We ask which of 10 crystals of four elements has an effective electron mass of 0.528 mₑ, within 0.050 mₑ, and calculate the effective electron mass one candidate at a time with PBE in CP2K.

The table below lists the band gap of every candidate from earlier calculations.

| candidate | band gap (eV) |
|---|---|
| LiZr2AsO6 (P4/mmm) | 0.43 |
| LaSc2BiO6 (P4/mmm) | 1.61 |
| Sc2InBN4 (P3m1) | 1.00 |
| Sr2ZrTiO6 (P4/mcc) | 2.47 |
| YTaPb2O6 (Pmm2) | 2.09 |
| CsPbI2Cl (P4/mmm) | 1.47 |
| LaNb2AlO8 (Cm) | 3.02 |
| Li2NbBiO6 (R32) | 1.36 |
| LaYP2O8 (I-4m2) | 5.42 |
| Si2GeCO8 (P3) | 3.89 |

Earlier results for crystals of four elements show that those with a larger band gap mostly have a larger effective electron mass. This guides the choice of candidates.

We begin with LaYP2O8, which gives 2.525 mₑ. Since the value lies above the target, we choose a smaller band gap and calculate Sc2InBN4 (1.00 eV), which gives 0.236 mₑ. A linear estimate from the last two results suggests a band gap of about 1.56 eV. Among those left, LaSc2BiO6 is closest with 1.61 eV. Its result is 0.794 mₑ. A linear estimate from the last two results suggests a band gap of about 1.32 eV. Among those left, Li2NbBiO6 is nearest, at 1.36 eV. Its result is 0.592 mₑ. After four runs, the search ends without a match. The results so far and the search rule place the band gap of the wanted crystal between 1.00 eV and 1.36 eV, yet none of the untried candidates falls in that range. The closest result belongs to Li2NbBiO6, at 0.592 mₑ.